The task is to find the pressure at which the isotopically pure lattice thermal conductivity at 300 K of FeS2 (Pnnm) reaches 82.0 W/(m K), within 2.0 W/(m K). This is determined by calculations with PET-OMAD-S in UPET 0.3.1. Runs are limited to 0, 5, 10 and 15 GPa.

Run 1 at 0 GPa gives 69.5 W/(m K).

Because the first run was made at an end setting and gave a value below the target, the search can continue on one side only. The next run uses 10 GPa and gives 96.5 W/(m K).

A straight line through the last two points meets the target at about 4.6 GPa, so the next run is at 5 GPa, the nearest available setting. It gives 82.6 W/(m K).

The result is within the tolerance, so no further runs are needed. Total: three runs.